Finding the biaxial strain in the (100) plane at which LiBeAs (P4/nmm) attains a chosen volume per atom

At what biaxial strain in the (100) plane does LiBeAs (P4/nmm) reach a volume per atom of 14.6 Å³, within 0.1 Å³? I addressed this with a series of PBEsol calculations in VASP. Calculations can be carried out only at the following settings: -3, -1.5, 0, +1.5 and +3 %.

The first run, at −1.5 %, gave 13.8 Å³.

The value obtained so far was too low. Since stretching a crystal usually gives it more volume, I chose +1.5 % as the next setting, which gave 14.6 Å³.

This meets the target: at +1.5 % the value is 14.6 Å³, reached after two runs.